Target for this series: a volume per atom of 14.60 Å³ for Al3Ni (R-3m), within 0.01 Å³, by adjusting the strain along [0001] under uniaxial stress. Calculations are done with PBE in VASP. Calculations could be carried out only at the following settings: -0.75, 0, +0.75 and +1.5 %.

Starting at 0 %, the calculation yielded 14.57 Å³. Given that stretching a crystal usually gives it more volume, a value that is too low indicates on which side the next setting should lie. Accordingly, +1.5 % was chosen and gave 14.63 Å³.

A linear estimate from the last two results places the target near +0.75 %. The run at +0.75 %, the closest setting available, gave 14.61 Å³. The target is thus met within the tolerance, and the search concludes.

A complete record of the runs, arranged in the order in which they were performed, is given below.

| strain (%) | volume per atom (Å³) |
|---|---|
| 0 | 14.57 |
| 1.5 | 14.63 |
| 0.75 | 14.61 |